Goal: among 11 crystals that contain lithium, one with a band gap of 1.470 eV, within 0.200 eV. I run LDA in FLEUR on the candidates one after the other. Before these runs, the structures were relaxed with PBEsol. Candidates with their mean atomic mass, known in advance:

| candidate | structure | mean atomic mass (u) |
|---|---|---|
| RbLi3I4 | Pm-3m | 76.7 |
| Li2PtH4 | I4/mmm | 30.4 |
| K3LiF4 | Pm-3m | 25.0 |
| Li2Mg2BiAs | P-4m2 | 57.7 |
| Li2AuP | P6_3/mmc | 60.5 |
| LiBr | wurtzite | 43.4 |
| LiZnAlF6 | P312 | 23.7 |
| Li3Ag | Fm-3m | 32.2 |
| BaLiP | P-6m2 | 58.4 |
| LiGaGe | half-Heusler | 49.8 |
| LiGa2Pt | Heusler | 85.4 |

From what I have seen before for crystals that contain lithium, the band gap tends to fall as the mean atomic mass rises. I pick candidates on that basis.

For BaLiP, the first candidate, the result is 0.571 eV. Too low. I moved to LiGaGe, whose mean atomic mass is lower (49.8 u), and got 0.000 eV. With LiGaGe the result got further from the target, so the mean atomic mass alone does not decide it. To bring the value up I chose Li2PtH4, whose mean atomic mass of 30.4 u is lower. Its result is 1.569 eV. Close enough to 1.470 eV. This is the one.